# Matching a set ionisation energy within films that contain germanium

Using revPBE in SIESTA 5.4.2, the ionisation energy is calculated candidate by candidate until one of the 11 films that contain germanium comes within 0.1 eV of 7.1 eV. These calculations start from structures that had already been relaxed with PBEsol. For each candidate, the band gap is already known from earlier calculations:

```
candidate,crystal structure,film,band gap (eV)
SiGeO4(001),P-42_1m,11.2 Å,0.9
Si4GeC3(010),Cm,6.4 Å,0.6
CdGeP2(110),I-42d,4.0 Å,1.3
ZnBeGeSnP4(100),I-4,13.5 Å,0.2
GeTe(11-20),R3m,12.5 Å,0.6
Si2Ge3Sn(11-20),P3m1,"4.1 Å, H-capped",2.2
Si2GeC(100),Pmn2_1,10.1 Å,0.3
MgGeO3(100),C2/m,6.2 Å,3.7
Ge2Sb2Te5(010),Cm,6.0 Å,0.5
TiGe2O6(001),C2,5.8 Å,2.4
Si3Ge(010),Cc,"6.7 Å, H-capped",0.6
```

The choice of candidates follows a pattern seen in earlier results for films that contain germanium: a larger band gap mostly comes with a higher ionisation energy. A first calculation for GeTe(11-20) yields an ionisation energy of 4.4 eV. The result falls short of the target. Moving to a larger band gap, the next candidate is MgGeO3(100) (3.7 eV), which gives 7.6 eV. That is too high, so a crystal with a smaller band gap comes next: TiGe2O6(001), with 2.4 eV. It gives 7.1 eV. This is the crystal that was looked for, so the search ends here.